### Screening crystals of space group I-4 by their minimum direct gap

The task is to find, among 10 crystals of space group I-4, a crystal whose minimum direct gap is 4.666 eV, allowing a deviation of 0.200 eV. We calculate the candidates one after another with LDA in GPAW. It should be mentioned that the crystal structures were taken from an earlier relaxation with HSE06. To guide the search we use the mean atomic mass, which is known for each candidate and shown in the following table.

| candidate | mean atomic mass (u) |
|---|---|
| SnSiO4 | 35.1 |
| Li2InBS4 | 33.5 |
| InCu2BS4 | 47.6 |
| BeAg2SnS4 | 59.0 |
| Al2CuAuSe4 | 78.8 |
| SiGeO4 | 27.5 |
| SiPbO4 | 49.9 |
| TiSiO4 | 23.3 |
| ZnAg2SiS4 | 54.7 |
| CdCuAgSiTe4 | 102.8 |

Among crystals of space group I-4, a higher mean atomic mass has mostly gone together with a smaller minimum direct gap in earlier results. This helps us decide which candidate to try next. The first candidate is SiPbO4, with a calculated minimum direct gap of 2.367 eV. We are below the target, so we look for a lower mean atomic mass. The choice falls on SiGeO4, with 27.5 u, which gives 4.789 eV. This crystal therefore meets the target of 4.666 eV, and the search is complete. It took two runs.